Calculations with r2SCAN in VASP locate the strain along [0001] under uniaxial stress that brings the band gap of Be3Cd3SeS5 (P3m1) to 1.89 eV, within 0.02 eV. Values exist only at -1, 0, +1 and +2 %, with no intermediate settings.

Initially, at 0 %, the value is 2.13 eV. The result exceeds the target, and a single run fixes no direction, so a trial at +1 % is made, giving 2.02 eV.

A straight line through the last two runs reaches the target at about +2.2 %, and the nearest available setting, +2 %, gives 1.90 eV. The target of 1.89 eV is thus met within the tolerance.